### Finding a crystal with a given surface energy among films that contain tin

The task is to find, among 14 films that contain tin, one whose surface energy equals 0.90 J/m² within 0.06 J/m². Calculations with PET-OMat-S in UPET 0.3.1 are done one candidate at a time.

The mean nearest-neighbour distance of each candidate is known from earlier calculations. The values are listed below.

| candidate | crystal structure | film | mean nearest-neighbour distance (Å) |
|---|---|---|---|
| Li2AgSn(110) | Heusler | 9.2 Å | 2.837 |
| ZrHfNi2Sn2(11-20) | R3m | 8.5 Å | 2.561 |
| GeSnSb2(110) | I-42d | 5.7 Å | 2.750 |
| VSn2(010) | Fddd | 9.5 Å | 2.707 |
| Ni2AuSn(110) | Heusler | 8.6 Å | 2.641 |
| ZrCuSn2(100) | P4/nmm | 8.3 Å | 2.760 |
| HfTiNi2Sn2(110) | Pmn2_1 | 3.8 Å | 2.440 |
| Cu2SnBi(11-20) | P-6m2 | 6.4 Å | 2.628 |
| RuSn2(101) | I4/mcm | 6.4 Å | 2.705 |
| TaSi2SnC2(11-20) | P3m1 | 6.2 Å | 2.005 |
| Sc2Ni2Sn(100) | P4/mbm | 3.6 Å | 2.493 |
| CdSnSb2(11-20) | R3m | 4.7 Å | 2.793 |
| FeSn2(101) | I4/mcm | 4.1 Å | 2.574 |
| AuSn4(001) | Ccce | 13.0 Å | 2.833 |

The choice is guided by a trend. For films that contain tin, those with a larger mean nearest-neighbour distance mostly show a lower surface energy.

A first calculation, for TaSi2SnC2(11-20), gives a surface energy of 1.54 J/m².

The value is too high. A larger mean nearest-neighbour distance is called for, so HfTiNi2Sn2(110) comes next (2.440 Å). The result is 1.73 J/m².

Contrary to the guide, HfTiNi2Sn2(110) took us further from the target. Evidently the mean nearest-neighbour distance does not decide everything. We go on. We are above the target, so we go to CdSnSb2(11-20), whose mean nearest-neighbour distance of 2.793 Å is larger. This gives 0.28 J/m².

Drawing a straight line through the last two points, we expect the target at a mean nearest-neighbour distance of roughly 2.642 Å. We take Ni2AuSn(110) (2.641 Å), the nearest remaining. The result is 1.01 J/m².

The result lies above the target. We therefore turn to a crystal with a larger mean nearest-neighbour distance: RuSn2(101), at 2.705 Å. Its value is 0.90 J/m².

This crystal meets the requirement, and the search ends.